Calculations with r2SCAN in VASP 6.6.1 are used to find out at which thickness of a film with (11-20) faces the band gap of MgCdSe2 (R3m) equals 2.337 eV, to within 0.030 eV. Runs are available only at the following settings: 4.3, 6.5, 8.6 and 10.8 Å.

The first run, at 6.5 Å, gives 2.477 eV. The value is too high. Since one run alone does not tell which direction lowers it, a second run follows at 8.6 Å, giving 2.473 eV.

The last step went the right way but not far enough, so the next run is at 10.8 Å, further on. It gives 2.340 eV. This value matches 2.337 eV within the tolerance, which ends the search.